The aim of this search is to find the biaxial strain in the (001) plane at which the volume per atom of LaSb2 (Cmcm) reaches 28.07 Å³, within 0.03 Å³. Each setting is checked by a calculation with PBEsol in GPAW 26.7.0. The available settings are -1, -0.5, 0, +0.5 and +1 %, and runs at any other setting are not possible.

The first run, at +0.5 %, gives 28.52 Å³. The value obtained so far is too high. Because stretching a crystal usually gives it more volume, the search moves to −0.5 %, which gives 28.22 Å³. From the last two points, a linear estimate places the target at roughly −1.00 %. The run at −1 %, the closest setting on offer, returns 28.07 Å³. Since the result falls inside the tolerance, the search is complete after three runs.